A survey of crystals that contain tungsten in search of a wanted density of states near the Fermi level

The task is to pick, from 14 crystals that contain tungsten, a crystal with a density of states near the Fermi level of 0.60 states/eV per atom within 0.03 states/eV per atom. We calculate the density of states near the Fermi level with PBEsol in FLEUR MaX-R8.1, one candidate at a time. These calculations start from structures previously relaxed with LDA. The following table gives the known mean atomic mass for every candidate.

| candidate | structure | mean atomic mass (u) |
|---|---|---|
| Ti3WN4 | P-3m1 | 47.9 |
| PtWSi | Cmcm | 135.7 |
| Ta2WN3 | R32 | 98.0 |
| WMoSi4 | C2/m | 65.4 |
| NbW2C2N | P3m1 | 83.1 |
| TiW3 | P2/m | 149.8 |
| W3Mo | Cmmm | 161.9 |
| WSi2 | I4/mmm | 80.0 |
| Ru3WN4 | P-3m1 | 67.9 |
| WMoSi3Ge | P4mm | 72.8 |
| WC | zinc blende | 97.9 |
| WP | Pnma | 107.4 |
| WMo | Cmmm | 139.9 |
| WN | WC type | 98.9 |

For crystals that contain tungsten, a higher mean atomic mass mostly goes with a higher density of states near the Fermi level, as earlier results show. We use this to choose among the candidates. The search opens with WSi2, whose density of states near the Fermi level is 0.08 states/eV per atom. The value lies below the target, so the next candidate should have a higher mean atomic mass. We choose TiW3 (149.8 u) and obtain 0.85 states/eV per atom. Joining the two most recent results by a straight line, the target should lie at a mean atomic mass of roughly 127.1 u. We therefore try PtWSi (135.7 u) and obtain 0.61 states/eV per atom. This is the crystal that was sought, so the search ends here.